### Looking through crystals that contain selenium for a target maximum zone-centre phonon frequency without LO shift

Among 12 crystals that contain selenium, one with a maximum zone-centre phonon frequency without LO shift of 377.3 cm⁻¹, within 10.0 cm⁻¹, is wanted. The calculations are done with PET-OMat-S+D3(BJ) in UPET, candidate by candidate.

For each candidate we already have the volume per atom from previous calculations:

| candidate | structure | volume per atom (Å³) |
|---|---|---|
| Mg5TeSe4 | I-4m2 | 27.20 |
| SiSeS | P3m1 | 19.77 |
| In8Se5S3 | Cm | 28.32 |
| SnSeS | P3m1 | 24.13 |
| ZnSe | wurtzite | 22.68 |
| GaInSe2 | P-6m2 | 26.95 |
| Mg3TeSeS | P3m1 | 26.74 |
| In4SeS3 | P3m1 | 27.12 |
| Al4Se3S | R3m | 23.68 |
| MnCdCu4Si2Se8 | Pm | 21.60 |
| ZnInCuSe3 | Cm | 23.77 |
| Bi4Se5S | C2/m | 27.81 |

In earlier results for crystals that contain selenium, the volume per atom and the maximum zone-centre phonon frequency without LO shift mostly move in opposite directions, so a larger volume per atom points to a lower maximum zone-centre phonon frequency without LO shift. This guides the choice. The first candidate is In8Se5S3, with a maximum zone-centre phonon frequency without LO shift of 276.8 cm⁻¹. Since the result is below the target, we look for a smaller volume per atom. Mg3TeSeS, at 26.74 Å³, gives 377.3 cm⁻¹. This result meets the tolerance, so this crystal is the one we wanted.